## Which biaxial strain in its plane gives In2SeS (single layer) the wanted mean nearest-neighbour distance

This search sought the biaxial strain in its plane giving In2SeS (single layer) a mean nearest-neighbour distance of 2.6027 Å, within 0.0020 Å. All runs used PBE with GPAW 26.7.0. Runs were possible only at -2, -1, 0, +1 and +2 %.

At 0 %, the first run gave 2.6111 Å. It is known that stretching a crystal usually moves its atoms apart. Because the current value was too high, -1 % was chosen next. It gave 2.6014 Å. This was close enough to 2.6027 Å to end the search. In total it took two runs. Between the runs, 2.6027 Å itself corresponded to about -0.87 %, by interpolation.